The aim is to find the biaxial strain in the (110) plane that brings the mean nearest-neighbour distance of Li6MgF8 (Fm-3m) to 1.9993 Å with a tolerance of 0.0020 Å. Calculations are carried out at the PBEsol level in Quantum ESPRESSO. Runs are available exclusively at -2, -1, 0, +1 and +2 %, and no intermediate settings were examined.

The first calculation, at +2 %, gives 2.0035 Å. The present value is too high. Because stretching a crystal usually moves its atoms apart, the appropriate next setting is +1 %, and this yields 1.9990 Å. This value meets the target within the tolerance, and no further calculations are required. Interpolation indicates that exactly 1.9993 Å corresponds to roughly +1.07 %.